Screening crystals that contain antimony for a target effective hole mass

Among 12 crystals that contain antimony, a crystal is sought whose effective hole mass equals 1.430 mₑ to within 0.050 mₑ. Candidates are calculated one after the other with r2SCAN+rVV10 in VASP. The calculations were performed on structures relaxed beforehand with r2SCAN.

The table below gives, for each candidate, the band gap from earlier calculations.

| candidate | band gap (eV) |
|---|---|
| NaCdSb (P4/nmm) | 0.43 |
| FeSbO3 (R3m) | 1.74 |
| TlSbO3 (R-3) | 2.89 |
| Sr4Sb2O (I4/mmm) | 1.30 |
| K2AgSbS4 (Fddd) | 1.92 |
| Sr3Sb4 (Fdd2) | 0.48 |
| In6SbAsP4 (C222) | 0.44 |
| BiSbTe2S (Cm) | 0.71 |
| K2NbSbO6 (Amm2) | 1.23 |
| AlGa5Sb6 (P3m1) | 0.48 |
| Bi2Sb2Te4SeS (Cm) | 0.65 |
| LiSbS3 (R3c) | 0.69 |

Among crystals that contain antimony, a larger band gap has mostly gone with a larger effective hole mass in earlier results, and the search makes use of this.

The search begins with LiSbS3, which gives 0.795 mₑ.

With the value too low, FeSbO3 is chosen next for its larger band gap of 1.74 eV. Its result is 1.416 mₑ.

The search is complete, since this crystal meets the target, 1.430 mₑ.